For NiPd (P-3m1), the aim is a Fermi velocity of 2.369 ×10⁵ m/s, within 0.020 ×10⁵ m/s. The biaxial strain in the (0001) plane is varied, and each setting is calculated with PBEsol in VASP. Calculations are available only at -3, -2, -1 and 0 %.

A first run at -2 % gives 2.264 ×10⁵ m/s.

This value is too low. One run does not show which way to move, so a second run is made at 0 %. It gives 2.055 ×10⁵ m/s.

A linear estimate based on the two most recent runs gives about -3.0 %. The nearest setting available is -3 %, and the result there is 2.373 ×10⁵ m/s.

This meets the target of 2.369 ×10⁵ m/s within the tolerance. Three runs were needed in total.